Using PBE in GPAW, we search for the pressure that gives Al3As2P (Imm2) a lattice parameter b of 11.727 Å, within 0.010 Å. Only the settings 0, 1.5, 3 and 6 GPa were available for the calculations.

We start at 0 GPa, which gives 12.005 Å. The value so far is too high. Since pressure usually shortens the lattice parameters, the next setting should lie on the side that corrects this, so we try 3 GPa, which gives 11.853 Å. From the last two runs, a linear estimate gives about 5.5 GPa. We take the nearest available setting, 6 GPa, and obtain 11.723 Å. With this result inside the tolerance, we can stop the search.